At which biaxial strain in the (001) plane does the in-plane stress of Ni2Pd2Si3Ge (Pm) reach 1.11 GPa, within 0.20 GPa? Answered by PBEsol calculations in VASP. Choice of setting is restricted to -1, -0.5, +0.5 and +1 %.

First run at −0.5 %: −1.25 GPa. Because more stretching needs more tensile stress and the current value is too low, +1 % is tried next. It gives 2.35 GPa. The last two points, joined by a straight line, give about +0.48 %. Closest available is +0.5 %, giving 1.21 GPa. That meets the target of 1.11 GPa within tolerance after three runs. Search complete.